We want a bulk modulus of 71 GPa for Mg (hcp), within 2 GPa. The setting to change is the share of Mg replaced by Zn. All runs are r2SCAN calculations in the unnamed code. We can only run the calculation at 0, 12.5, 50 and 75 %. No other settings are available.

The first run, at 12.5 %, gives 42 GPa.

We are below the target. To find the direction, we also run at 0 %. This gives 40 GPa.

We moved the wrong way. At 75 %, on the other side, we get 71 GPa.

The value matches 71 GPa within the tolerance, and no further run is needed.

The table below lists all runs in the order they were made.

| share replaced (%) | bulk modulus (GPa) |
|---|---|
| 12.5 | 42 |
| 0 | 40 |
| 75 | 71 |